## Tuning the density of Sc5C3N (P6_3mc) by pressure

Using Quantum ESPRESSO with PBEsol, we searched for the pressure that brought the density of Sc5C3N (P6_3mc) to 3.384 g/cm³, within a tolerance of 0.008 g/cm³. Only the settings 0, 1.5, 3 and 6 GPa were available for the calculations.

The search began at 3 GPa, which gave 3.421 g/cm³. The next step followed from the fact that pressure raises the density. Given that the value so far was too high, 0 GPa was evaluated and produced 3.344 g/cm³. A straight line through the last two runs reached the target at about 1.6 GPa. The nearest available setting, 1.5 GPa, gave 3.383 g/cm³. This met the target of 3.384 g/cm³ within the tolerance, completing the search after three runs.